Which of 12 films with (100) faces has an ionisation energy of 5.5 eV, within 0.1 eV? We calculate the ionisation energy one candidate at a time with r2SCAN in GPAW 26.7.0. For each candidate, the band gap is known from earlier calculations:

```
candidate        crystal structure             film  band gap (eV)
Si2Ge3Sn(100)                I-4m2  8.1 Å, H-capped           1.07
HfTiO4(100)                  I-4m2            3.9 Å           4.13
SrHBr(100)                  P4/nmm           12.5 Å           4.35
Cu2GeSe3(100)                 Imm2            4.0 Å           0.81
Al2GaSb2As(100)               Imm2            4.3 Å           1.83
Bi2O3(100)                  P2_1/c           10.8 Å           2.82
AlInAsP(100)                Pmn2_1            4.1 Å           2.20
CsCrCl3(100)                  C2/m            6.2 Å           0.90
Al2PN(100)                   P-4m2           16.0 Å           1.04
SnPbTeS(100)                  Pmmn            4.4 Å           1.01
ZrSe2(100)                  Pca2_1           10.0 Å           1.11
HfGeO4(100)                   Cmmm            9.7 Å           1.19
```

Among films with (100) faces, band gap and ionisation energy mostly rise together: a larger band gap tends to mean a higher ionisation energy. This guides our choice. For CsCrCl3(100), the first candidate, the ionisation energy is 3.5 eV. Too low. Next is AlInAsP(100), whose band gap is larger, at 2.20 eV. The result is 5.8 eV. The linear estimate is a band gap of about 2.03 eV. The closest remaining candidate is Al2GaSb2As(100), at 1.83 eV, which gives 5.5 eV. This crystal is the one we were looking for.